# Screening sheets that contain niobium for a target work function

Which of 12 sheets that contain niobium has a work function of 5.851 eV (tolerance 0.040 eV)? Candidates are evaluated sequentially with PBE in GPAW. Previously calculated mean nearest-neighbour distances for all candidates are as follows.

```json
[
  {"candidate": "Nb2MoSnS8", "mean nearest-neighbour distance (Å)": 2.46},
  {"candidate": "Ta2NbSnTe4Se4", "mean nearest-neighbour distance (Å)": 2.70},
  {"candidate": "Nb2Mo2Se3S5", "mean nearest-neighbour distance (Å)": 2.46},
  {"candidate": "NbWMoS6", "mean nearest-neighbour distance (Å)": 2.42},
  {"candidate": "NbWSe2S2", "mean nearest-neighbour distance (Å)": 2.47},
  {"candidate": "TaNb2Se6", "mean nearest-neighbour distance (Å)": 2.59},
  {"candidate": "Hf3NbS8", "mean nearest-neighbour distance (Å)": 2.52},
  {"candidate": "TaNbW2S8", "mean nearest-neighbour distance (Å)": 2.43},
  {"candidate": "TaNbTe2Se2", "mean nearest-neighbour distance (Å)": 2.67},
  {"candidate": "Nb2ReMoS8", "mean nearest-neighbour distance (Å)": 2.41},
  {"candidate": "NbCrSe4", "mean nearest-neighbour distance (Å)": 2.53},
  {"candidate": "TaNb2O6", "mean nearest-neighbour distance (Å)": 2.01}
]
```

Previous results for sheets that contain niobium establish a tendency for the work function to be smaller where the mean nearest-neighbour distance is larger. The search makes use of this.

For NbCrSe4, the first candidate, the calculated work function is 5.168 eV. The value falls short of the target. Nb2ReMoS8, whose mean nearest-neighbour distance is smaller at 2.41 Å, is calculated next. It gives 5.840 eV. With this result, the crystal matching the target of 5.851 eV is found.